This search targets a uniaxial stress of -1.23 GPa, within 0.30 GPa, for ZrHfGe2O8 (I-4). The variable is the strain along [110] under uniaxial stress, and PET-MAD-S 1.6 calculations in UPET supply each value. Only the settings -1, -0.5, +0.5 and +1 % enter the calculations, so the answer must come from among them.

The search starts at +1 %, where the result is 2.95 GPa. The current result is too high, and more stretching needs more tensile stress. The next run therefore uses -0.5 % and yields -1.42 GPa. This meets the target of -1.23 GPa within the tolerance, so no further runs are needed.